In this example, the pressure is sought at which the volume per atom of Zn5CdS6 (P3m1) reaches 19.68 Å³, within 0.02 Å³. The question is answered by calculations with PET-OMAD-S in UPET 0.3.1. For this question, the settings at which runs can be carried out are 0, 0.5, 1 and 1.5 GPa, and no others.

To begin with, a calculation is made at 0 GPa. It gives 20.08 Å³. A value that is too high has been obtained. As pressure lowers the volume per atom, the next run is made at 0.5 GPa. This run yields 19.95 Å³.

If a straight line is drawn through the last two results, the target is reached at about 1.54 GPa. The run is made at the nearest available setting, 1.5 GPa, and gives 19.69 Å³. The required accuracy has been reached, and the search is finished with three runs.